# Finding a crystal with a target formation energy among crystals that contain indium

Among 11 crystals that contain indium, we look for a formation energy of -0.256 eV/atom within 0.040 eV/atom, calculating one candidate after another with PET-MAD-S 1.6 in UPET. The mean atomic masses of the candidates, known in advance, are:

\begin{tabular}{lrr}
\hline
candidate & structure & mean atomic mass (u) \\
\hline
In2CuSn & P2\_1/m & 102.97 \\
GaInSe2 & P4/mmm & 85.62 \\
Y3ScAl4In4N12 & P3m1 & 43.62 \\
YScIn2N4 & R-3m & 52.44 \\
InCu3PdBi & P-6m2 & 103.48 \\
In2CdSe4 & I-42m & 93.99 \\
AlGaInP3 & P3m1 & 50.74 \\
Y2ScIn3N6 & C2 & 54.27 \\
In4Sb2AsP & P222 & 101.09 \\
GaIn3AsN3 & Pm & 66.39 \\
InBSb2 & R3m & 92.29 \\
\hline
\end{tabular}

Among crystals that contain indium, a higher mean atomic mass has mostly gone with a higher formation energy in earlier results, and the search uses this as a guide.

Starting with In2CdSe4, we obtain -0.734 eV/atom.

Since the value is below the target, we turn to InCu3PdBi, with a higher mean atomic mass of 103.48 u. It returns 0.083 eV/atom.

Linear estimate from the last two results: a mean atomic mass of about 99.54 u. The nearest remaining candidate, In4Sb2AsP at 101.09 u, gives -0.269 eV/atom.

That meets the target of -0.256 eV/atom within the tolerance. The search ends here, after three runs.